Which share of Zr replaced by Ti gives ZrHfS4 (P-3m1) a density of 4.97 g/cm³, within 0.01 g/cm³? Runs with MACE-MPA-0+D3(BJ) in MACE settle the question. Calculations are available only at the following settings: 0, 25, 50, 75 and 100 %.

The first run, at 50 %, gives 4.92 g/cm³. This is too low, and one run does not show which way to go. A second run at 25 % gives 4.98 g/cm³. The target of 4.97 g/cm³ is thus met within the tolerance, and the search stops here.